The aim is to find the pressure at which In2PI (R3m) has a band gap of 0.72 eV, to within 0.02 eV. Calculations were carried out with PBE+D3(BJ) in VASP. The available settings are limited to 0, 0.5, 1 and 2 GPa.

The search begins at 0.5 GPa, where the result is 0.82 eV.

The result lies too high, and one run alone does not indicate the direction of change. A second calculation at 1 GPa yields 0.72 eV. This value meets the target within the tolerance, and the search is therefore complete.